Searching crystals that contain lead for a given mean nearest-neighbour distance

To find which of 11 crystals that contain lead reaches a mean nearest-neighbour distance of 2.6639 Å (within 0.0400 Å), I ran PET-OMAD-S in UPET 0.3.1 on one candidate after another.

The mean atomic mass is already known for every candidate, as listed below.

| candidate | structure | mean atomic mass (u) |
|---|---|---|
| NbPbC2 | P-3m1 | 81.0 |
| SiGePb2O8 | Pmmm | 53.6 |
| PbGeO3 | cubic perovskite | 65.6 |
| Na2InPb | P6_3/mmc | 92.0 |
| GaPb | I-4m2 | 138.5 |
| InAg6Pb | P4/mmm | 121.2 |
| Li4GaAu2Pb | R3m | 87.3 |
| MgPb2S3 | Pmn2_1 | 89.1 |
| CdPb3Se3S | R3m | 125.4 |
| SiPbC2 | P3m1 | 64.8 |
| Ca4Cu2PbBi | R-3m | 87.9 |

In earlier results for crystals that contain lead, the ones with a higher mean atomic mass mostly had a larger mean nearest-neighbour distance, which is what I used here.

I began with NbPbC2. Its mean nearest-neighbour distance comes out at 2.1479 Å. The value is too low, so InAg6Pb is tried next for its higher mean atomic mass of 121.2 u. It gives 2.9257 Å. With the value too high, the next candidate is Na2InPb, with a lower mean atomic mass (92.0 u). It yields 3.1716 Å. That result for Na2InPb goes against the trend, so the mean atomic mass alone doesn't decide it. I continued from this point. With the value too high, the next candidate is Li4GaAu2Pb, with a lower mean atomic mass (87.3 u). It yields 2.6538 Å. This is the one, and the search ends here.